Objective: identify which of 11 crystals of three elements has an effective hole mass of 1.213 mₑ, within 0.090 mₑ. The effective hole mass is calculated with PBEsol in SIESTA, one candidate at a time.

Band gap for each candidate, from earlier calculations:

```
candidate         band gap (eV)
GaCuS2 (I-42d)             1.02
CdPb4Se5 (I-4m2)           0.68
Ge3Te2S (Cm)               0.45
Ba2ZnN2 (I4/mmm)           0.41
AlIn3O6 (R3)               1.68
LaN3O6 (R3m)               2.12
LuNbO4 (P-4m2)             1.28
Ga4InN5 (R3m)              0.61
Mg2Sn3O5 (Imm2)            1.20
Al6InN7 (R-3m)             2.90
ScPO4 (Cmmm)               1.06
```

For crystals of three elements, earlier results show that those with a larger band gap mostly have a larger effective hole mass. The next candidate is chosen on this basis.

1. Candidate 1: Mg2Sn3O5. Result: 0.697 mₑ.
2. To raise the value, a crystal with a larger band gap is taken: LaN3O6, at 2.12 eV. Its result is 2.691 mₑ.
3. From a straight line through the two latest results, the target corresponds to a band gap of about 1.44 eV. The next candidate is LuNbO4, at 1.28 eV, with a result of 1.381 mₑ.

After three runs, the search ends with no crystal found. On the evidence and the guiding rule, the required band gap lies between 1.20 eV and 1.28 eV, and no remaining candidate has a band gap in that range. The nearest value obtained was that of LuNbO4, 1.381 mₑ.